The task is to find the biaxial strain in the (111) plane at which the density of BaTiO3 (cubic perovskite) reaches 5.92 g/cm³, to within 0.02 g/cm³. Calculations with PBE+U in VASP are used to answer it. Runs are limited to -1.2, 0, +1.2 and +2.4 %, and no intermediate settings are available.

Starting at 0 %, the value obtained is 5.83 g/cm³. With the current result too low, the search moves to -1.2 %, because stretching a crystal usually lowers its density. The new value is 5.93 g/cm³. The value falls within tolerance, which concludes the search after two runs. For exactly 5.92 g/cm³, interpolation between the runs gives a setting of about -1.08 %.